Runs with PET-OMat-S in UPET search for the biaxial strain in the (110) plane that brings the mean nearest-neighbour distance of Zr3Au (Pm-3n) to 2.832 Å, within 0.002 Å. At -3, -2, -1 and 0 % a run is possible, and at no other setting.

A first calculation at 0 % returns 2.848 Å. Because stretching a crystal usually moves its atoms apart, a value that is too high calls for a move toward -2 %. There the result is 2.817 Å. A straight line through the last two runs reaches the target near -1.0 %. The nearest available setting is -1 %, which gives 2.832 Å. Close enough to 2.832 Å. The search stops after three runs.